## Solving for biaxial strain in the (001) plane at a prescribed effective hole mass of CrCl2 (Pnn2)

Question: at which biaxial strain in the (001) plane does the effective hole mass of CrCl2 (Pnn2) reach 4.6 mₑ, within 0.1 mₑ? Answered by calculations with PBEsol in GPAW 26.7.0. Only the settings -2.4, -1.6, -0.8 and 0 % are available for calculation.

The first run is at 0 % and gives 6.5 mₑ.
Since the first run already sat at an end of the range and came out too high, every remaining candidate lies on one side of it. Next: −1.6 %. Result: 5.2 mₑ.
The linear estimate is about −2.34 %, and the nearest setting available is −2.4 %. It gives 4.6 mₑ.
That meets the target: −2.4 %, with 4.6 mₑ, after three runs.